### Crystals that contain platinum: screening by c-axis phonon-limited resistivity at 300 K

Among 10 crystals that contain platinum, one with a c-axis phonon-limited resistivity at 300 K of 15 μΩ cm within 1 μΩ cm is sought. r2SCAN calculations in the unnamed code treat one candidate at a time. Known Drude plasma energy of the candidates, from earlier calculations:

<table>
<tr><th>candidate</th><th>structure</th><th>Drude plasma energy (eV)</th></tr>
<tr><td>BaGa3Pt</td><td>I4mm</td><td>5.1</td></tr>
<tr><td>Pt3Ru</td><td>P4/mmm</td><td>7.1</td></tr>
<tr><td>PtRu</td><td>WC type</td><td>6.8</td></tr>
<tr><td>AuPt3</td><td>I4/mmm</td><td>6.0</td></tr>
<tr><td>NbPtRh2</td><td>P4/mmm</td><td>4.9</td></tr>
<tr><td>Al3NiCuPt</td><td>P4mm</td><td>6.3</td></tr>
<tr><td>PtRh</td><td>P4/nmm</td><td>7.5</td></tr>
<tr><td>PtRh</td><td>P4/mmm</td><td>9.1</td></tr>
<tr><td>TaAlCoPt</td><td>P4mm</td><td>4.6</td></tr>
<tr><td>LaGa3Pt</td><td>I4mm</td><td>4.7</td></tr>
</table>

Among crystals that contain platinum, a higher Drude plasma energy has mostly gone with a lower c-axis phonon-limited resistivity at 300 K in earlier results. The choice of the next candidate relies on this, within crystals that contain platinum only.

1. First candidate: BaGa3Pt, giving 38 μΩ cm.
2. The result exceeds the target. Next is PtRh (P4/mmm), whose Drude plasma energy is higher at 9.1 eV, and it gives 7 μΩ cm.
3. Below target, so a lower Drude plasma energy is needed. PtRh (P4/nmm), at 7.5 eV, gives 10 μΩ cm.
4. This is too low, so a crystal with a lower Drude plasma energy is next: PtRu, with 6.8 eV. It gives 21 μΩ cm.
5. By linear estimate from the last two results, the target lies near a Drude plasma energy of 7.2 eV. The closest remaining candidate, Pt3Ru at 7.1 eV, gives 13 μΩ cm.

The search did not find the wanted crystal. Its Drude plasma energy should fall between 6.8 eV and 7.1 eV, going by the rule followed and the results from five runs. No candidate left untried lies in that interval. The closest result was for Pt3Ru, with 13 μΩ cm.